At which share of Si replaced by Hf does Si3SnO8 (C2/m) reach a lattice parameter a of 9.407 Å, within 0.100 Å? I worked this out with PBEsol calculations in SIESTA 5.4.2. Keep in mind that the calculations can only be done at 0, 33.3, 66.7 and 100 %.

I started at 66.7 %, which gave 9.141 Å. Since the value was too low and a single run gives no direction, I tried 100 % next and got 9.622 Å. Neither of the adjacent settings 66.7 % and 100 % gets within the tolerance, although 9.407 Å lies between what they give. The best of them is 100 %, with 9.622 Å. By linear interpolation the target would be reached at about 85 %, which is not one of the available settings.